## Searching films with (010) faces for a target ionisation energy

Using the unnamed code at the r2SCAN level, I search 9 films with (010) faces for an ionisation energy of 7.139 eV, with a tolerance of 0.100 eV, calculating one candidate at a time. Earlier calculations give the mean nearest-neighbour distance for each candidate, as summarised below.

```
candidate	crystal structure	film	mean nearest-neighbour distance (Å)
Mg3Zn2O5(010)	Immm	8.6 Å	2.10
KCSN(010)	Pbcm	6.6 Å	1.69
Sr2MgSb2(010)	Cmc2_1	8.8 Å	3.01
Ag2SnTe2Se(010)	Cmc2_1	13.4 Å	2.67
GaIn2AsP2(010)	Cc	12.3 Å	2.43
RuAs2(010)	Pnnm	6.2 Å	2.39
Al2SiGeO7(010)	Cm	7.8 Å	1.71
SiO2(010)	Pna2_1	7.1 Å	1.57
ZrGeO4(010)	Cmmm	10.1 Å	1.94
```

Earlier results for films with (010) faces show that those with a larger mean nearest-neighbour distance mostly have a lower ionisation energy. I use this trend to guide the choice of the next candidate.

The first candidate is Mg3Zn2O5(010), for which I obtain 5.292 eV.

With the result below the target, I move to SiO2(010), whose mean nearest-neighbour distance of 1.57 Å is smaller. The calculation gives 8.237 eV.

From a linear estimate based on the last two results, I expect the target near a mean nearest-neighbour distance of 1.77 Å. The nearest remaining candidate is Al2SiGeO7(010), at 1.71 Å, which yields 7.674 eV.

A linear estimate from the last two points gives a mean nearest-neighbour distance of about 1.84 Å. I therefore calculate ZrGeO4(010), with 1.94 Å the closest remaining, and get 7.165 eV.

The value agrees with 7.139 eV within the tolerance, so this crystal is the answer to the search.